Adjusting thickness of a film with (10-10) faces to obtain a given electron affinity for InP (wurtzite)

I want to find the thickness of a film with (10-10) faces at which InP (wurtzite) has an electron affinity of 3.4 eV, within 0.1 eV. For this, I run HSE06@PBE calculations in GPAW 26.7.0. I took the crystal structures from a previous relaxation with PBE. The protocol allows runs at 3.6, 7.3, 10.9 and 14.6 Å and at no other settings.

The first run, at 14.6 Å, gives 4.1 eV. I began at the extreme setting of the range. That result was above the target, which leaves only the settings on one side. With 7.3 Å I get 3.9 eV. The value moved toward the target without reaching it, so I continue to 3.6 Å. It gives 3.4 eV. This is close enough to 3.4 eV, so no further run is needed.